### AlInAsP (P3m1): reaching a set volume per atom by adjusting biaxial strain in the (0001) plane

This part concerns AlInAsP (P3m1). Using GFN1-xTB calculations in tblite, I search for the biaxial strain in the (0001) plane at which its volume per atom is 24.25 Å³, give or take 0.04 Å³. I can only run calculations at the following settings: -0.75, 0, +0.75 and +1.5 %.

I started at 0 %, which gives 23.75 Å³. The value so far was too low. Since stretching a crystal usually gives it more volume, I moved to +1.5 %, on the side this points to, and obtained 24.24 Å³. This result lies within the tolerance, and I ended the search at this point.